# Looking through crystals of space group Cmcm for the right minimum optical phonon frequency

We have 11 crystals of space group Cmcm and want one whose minimum optical phonon frequency is 124.4 cm⁻¹, give or take 2.0 cm⁻¹. The minimum optical phonon frequency is calculated with the unnamed plane-wave code at the PBEsol level, one crystal at a time.

The table below lists the bulk modulus of each candidate, taken from earlier calculations.

```
candidate  bulk modulus (GPa)
CsY2CuS4                 59.4
ZrSn2                    93.6
RbY2CuS4                 58.9
Ba2SrO3                  78.5
ThAl                     74.5
CsAg2I3                  11.4
Ti3Ru                   161.3
ZrPb2                    80.8
BaMgSO                   59.8
CaTeO4                   49.0
BaInIO2                  34.0
```

We can use earlier results for crystals of space group Cmcm here: those with a higher bulk modulus mostly have a higher minimum optical phonon frequency, so this guides the choice.

First, ThAl: the calculation gives 80.0 cm⁻¹. The result is below the target, so the next candidate should have a higher bulk modulus. We choose Ti3Ru, with 161.3 GPa, and get 123.8 cm⁻¹. This is within the tolerance, so this crystal is the one we were looking for.